## Search among films with (111) faces for a crystal with a specified electron affinity

To identify a crystal with an electron affinity of 2.9 eV (tolerance 0.2 eV) among 13 films with (111) faces, PBE calculations were run in VASP 6.6.1 for one candidate at a time. Earlier calculations had given the band gap of every candidate. These values are collected in the following table.

```
candidate      crystal structure                              film  band gap (eV)
Rb2TiCl6(111)              Fm-3m                             5.9 Å            2.3
C(111)                   diamond                  18.6 Å, H-capped            2.6
CaF2(111)                      –            13 Å, F at the surface            6.6
K2PtCl6(111)               Fm-3m                            17.3 Å            1.9
Si3F(111)                      –  10 Å, H-capped, F at the surface            0.9
Tl2SnCl6(111)              Fm-3m                            17.8 Å            2.6
K2S(111)            antifluorite                            17.2 Å            2.1
BaF2(111)               fluorite                            14.4 Å            6.1
Rb2TeCl6(111)              Fm-3m                            12.2 Å            2.7
Cs2SnI6(111)               Fm-3m                             7.0 Å            0.7
PbF2(111)               fluorite                            13.8 Å            4.3
Si(111)                  diamond                  19.0 Å, H-capped            0.9
Cs2TeCl6(111)              Fm-3m                             6.2 Å            2.9
```

Among films with (111) faces, earlier results showed that the electron affinity was mostly smaller where the band gap was larger, and candidates were chosen accordingly. A first calculation for K2S(111) yielded an electron affinity of 1.1 eV. The result was too low, so a crystal with a smaller band gap was chosen next: Cs2SnI6(111), with a band gap of 0.7 eV. It gave 5.1 eV. The straight line through the previous two results reached the target at a band gap of about 1.5 eV. Among those left, K2PtCl6(111) was nearest, at 1.9 eV, and its result was 4.8 eV. The search ended without a match. From the results obtained and the rule that guided the search, the band gap of the wanted crystal was expected to lie between 1.9 eV and 2.1 eV, but none of the untried candidates fell in that range. The closest result was that of K2S(111), at 1.1 eV.